### Reaching a target uniaxial stress for Ga2Tl2TeSe3 (P3m1) by varying the strain along [11-20] under uniaxial stress

We look for the strain along [11-20] under uniaxial stress that brings the uniaxial stress of Ga2Tl2TeSe3 (P3m1) to 0.7 GPa, with a tolerance of 0.1 GPa. The calculations use PET-MAD-S 1.6+D3(BJ) as implemented in UPET 0.3.1. The calculations are limited to a fixed set of settings, namely -2.4, -1.2, +1.2 and +2.4 %.

A first calculation at −2.4 % yields −1.4 GPa.

So far the value is too low. Since more stretching needs more tensile stress, the next run moves to the side that this points to, with +1.2 %, and gives 0.6 GPa. This meets the tolerance, and the search ends here, having taken two runs in total.